**Finding the strain along [001] under uniaxial stress that gives ZrC (rock salt) the volume per atom we want**

For ZrC (rock salt), we look for the strain along [001] under uniaxial stress that brings the volume per atom to 13.307 Å³, within 0.020 Å³. Each run uses PBE in Quantum ESPRESSO. Here the calculations cover 0, +1.5, +3 and +4.5 % and no other settings.

Running first at +1.5 %, we get 13.166 Å³.

Right now we are too low. Here the physics helps: stretching a crystal usually gives it more volume. That points us to +4.5 %, which gives 13.424 Å³.

The linear estimate from the last two runs puts the target at about +3.1 %. So we go to +3 %, the nearest setting we have, which gives 13.294 Å³.

We now hit 13.307 Å³ within the tolerance, which finishes the search after three runs.